# Searching crystals of four elements for a target maximum zone-centre phonon frequency without LO shift

To find which of 9 crystals of four elements reaches a maximum zone-centre phonon frequency without LO shift of 223.2 cm⁻¹ within 20.0 cm⁻¹, the candidates are calculated one after another with UPET at the PET-OMAD-S level.

Previous calculations have established the mean nearest-neighbour distance for each candidate, and the table that follows gathers these results.

```
candidate	structure	mean nearest-neighbour distance (Å)
SrHfC3N6	R3	1.435
Nb2MoSi4Ge2	Cm	2.649
YSc2Ga2N5	R3m	2.207
YAlGa2N4	P2/m	2.116
CdPb2SeS2	P3m1	2.848
Ti3WSi5Ge3	P2	2.545
TiCuRhW	P4mm	2.595
Y2GaInAs4	P4/mmm	2.821
Sn3Pb3Te5S	Pmmm	3.100
```

Among crystals of four elements, earlier results indicate that a larger mean nearest-neighbour distance mostly goes together with a lower maximum zone-centre phonon frequency without LO shift, which served as a guide in selecting the next candidate.

1. The search starts with Ti3WSi5Ge3, for which the calculation gives 403.5 cm⁻¹.
2. As the result exceeds the target, the search turns to a crystal with a larger mean nearest-neighbour distance, namely Nb2MoSi4Ge2 (2.649 Å), and obtains 346.5 cm⁻¹.
3. Joining the last two results by a straight line suggests a mean nearest-neighbour distance near 2.874 Å. The nearest remaining candidate is CdPb2SeS2, with 2.848 Å, for which the result is 227.1 cm⁻¹.

After three runs, CdPb2SeS2 is found to meet the target, with 227.1 cm⁻¹.